Search among crystals that contain indium for a set effective electron mass

Among 16 crystals that contain indium, we look for an effective electron mass of 0.404 mₑ within 0.010 mₑ, calculating one candidate after another with PBEsol in GPAW. The table lists the band gap for each candidate, taken from earlier calculations.

| candidate | band gap (eV) |
|---|---|
| Al2InAsP2 (P3m1) | 1.3 |
| AlInS3 (C2/m) | 1.0 |
| AlInB6N8 (Cm) | 1.9 |
| Cs2InBiF6 (Fm-3m) | 1.8 |
| AlIn2As3 (Cm) | 0.3 |
| Al2Ga5InAs8 (Cm) | 0.4 |
| Al2GaInSeS5 (Pm) | 0.8 |
| AlIn3P4 (Cm) | 1.1 |
| LiIn2AgTe4 (I-4) | 0.8 |
| Na5InSe4 (P2_1/m) | 1.4 |
| RbInH4 (I-4m2) | 3.2 |
| LiIn2AuSe4 (I-4) | 0.3 |
| LiInPI (R3m) | 0.6 |
| Al3GaIn4As8 (I-4m2) | 0.4 |
| Al2InSbP2 (I-4m2) | 0.9 |
| Li2AlInSeS3 (P1) | 2.6 |

Earlier results for crystals that contain indium show that those with a larger band gap mostly have a larger effective electron mass. This guides the choice of candidates.

We begin with Al2InSbP2, which gives 0.193 mₑ. Too low. The next choice is AlInB6N8, whose band gap of 1.9 eV is larger, and its result is 0.606 mₑ. From the last two results, a linear estimate points to a band gap of roughly 1.4 eV. Among those left, Na5InSe4 is closest with 1.4 eV. It returns 0.200 mₑ. A linear estimate from the last two results gives a band gap of about 1.7 eV. The closest remaining candidate is Cs2InBiF6, at 1.8 eV, which yields 0.409 mₑ. The result is close enough to 0.404 mₑ, and this crystal completes the search.